The aim of this numerical experiment is to find, among 12 crystals that contain copper, one whose transverse speed of sound is 1.6 km/s within 0.1 km/s. The transverse speed of sound is calculated with PET-MAD-S 1.6 in UPET, one candidate at a time.

Earlier calculations provide the volume per atom for every candidate, and these values are collected in the table below.

| candidate | volume per atom (Å³) |
|---|---|
| CuAg5As2S8 (C2) | 21.9 |
| Al3CuPt (P3m1) | 15.4 |
| CuAg3Sb4S8 (Pm) | 23.2 |
| InCuAg2Au (R3m) | 17.5 |
| CuIr3 (Cu3Au type) | 13.8 |
| ZnCu2PbS4 (Ama2) | 20.5 |
| Al2CuPt (P3m1) | 14.5 |
| NaCu2SbS4 (I-42m) | 21.6 |
| NbCu2Ir (P4/mmm) | 14.1 |
| TiCu4Ag (F-43m) | 13.1 |
| TiCu4Pt (F-43m) | 12.7 |
| Cu2Ir (CdI2 type) | 12.7 |

Earlier results for crystals that contain copper show that those with a larger volume per atom mostly have a lower transverse speed of sound, and this guides the choice of the next candidate.

For ZnCu2PbS4, with which the search opens, the result is 1.9 km/s. To bring the value down toward the target, a crystal with a larger volume per atom is chosen next: CuAg3Sb4S8, at 23.2 Å³, which gives 1.6 km/s. This lies within the tolerance around the target of 1.6 km/s, so this crystal is the one sought, found after two runs.